Finding a crystal with a target change in volume per atom among nitrogen-doped crystals

To find which of 13 nitrogen-doped crystals has a change in volume per atom of -1.046 %, within 0.100 %, we run GFN1-xTB calculations in tblite 0.8.0 on one candidate at a time.

Each candidate's distance to the site's neighbours is known from earlier calculations and is shown below.

| candidate | crystal structure | defect | mean distance to neighbours (Å) |
|---|---|---|---|
| TiRu3O8 | Cmmm | N-doped, cell of 24 atoms | 1.867 |
| SiC | I-4m2 | N-doped, +1% biaxial strain in the (001) plane, cell of 32 atoms | 1.929 |
| SiC5 | P3m1 | N-doped, +0.75% biaxial strain in the (0001) plane, cell of 54 atoms | 1.824 |
| PtS | P4_2/mmc | N-doped, −1% biaxial strain in the (001) plane, cell of 32 atoms | 2.009 |
| GeC | rock salt | N-doped, cell of 32 atoms | 2.249 |
| TaW2MoS8 | P-6m2 | N-doped, cell of 36 atoms | 1.995 |
| AlGa2As2P | Pm | N-doped, cell of 24 atoms | 2.157 |
| Al2Ga2As3P | P-4m2 | N-doped, cell of 32 atoms | 2.058 |
| TiC | rock salt | N-doped, cell of 54 atoms | 2.140 |
| Si3Ge2C | P3m1 | N-doped, +2.25% biaxial strain in the (0001) plane, cell of 24 atoms | 1.693 |
| Al4SbAs2P | P-42m | N-doped, cell of 64 atoms | 2.024 |
| WMoS4 | P-6m2 | N-doped, cell of 24 atoms | 2.003 |
| Si4PbC5 | P3m1 | N-doped, cell of 30 atoms | 1.974 |

Among nitrogen-doped crystals, a larger distance to the site's neighbours mostly goes with a smaller change in volume per atom, according to earlier results. This helps us choose.

First comes N-doped TiRu3O8: 0.356 %. The result is above the target, so we move to a larger distance to the site's neighbours. The crystal N-doped Al4SbAs2P, at 2.024 Å, gives -1.508 %. From the last two results, a linear estimate gives a distance to the site's neighbours of about 1.985 Å. We take N-doped TaW2MoS8, the nearest remaining crystal at 1.995 Å, and get -0.715 %. This lies above the target. A crystal with a larger distance to the site's neighbours comes next, namely N-doped PtS (2.009 Å), and the result is -0.989 %. That is close enough to the target of -1.046 %, so this crystal is the answer.